Using rev-vdW-DF2 in VASP, I search for the biaxial strain in the (0001) plane at which the volume per atom of Ga2Ge2Te5 (P-3m1) equals 27.358 Å³, within 0.050 Å³. The settings at which I am able to carry out runs are -2, -1, 0, +1 and +2 %.

The first run, at 0 %, gives 27.159 Å³. My result is too low at this point. Since stretching a crystal usually gives it more volume, the next setting should be +2 %. It gives 27.512 Å³. From the last two runs, a straight line suggests about +1.1 %. I take +1 %, the nearest available setting, which gives 27.350 Å³. That is close enough to the target of 27.358 Å³, and I stop after three runs.

To close, I list the runs described above in the table below, kept in the order in which I ran them.

```
strain (%)  volume per atom (Å³)
0                         27.159
2                         27.512
1                         27.350
```